The mean nearest-neighbour distance of AgI (zinc blende) is to be brought to 2.9654 Å, within 0.0100 Å, by choosing the share of Ag replaced by Na. The calculations use UPET with PET-OMat-S. Calculations can be done at 0, 25, 75 and 100 % and at no other setting.

The first value, obtained at 100 %, is 3.1032 Å.

A value that is too high at the outermost setting leaves a single direction open. The search therefore continues with 75 % and obtains 2.9653 Å.

The result lies close enough to 2.9654 Å, so the search stops after two runs.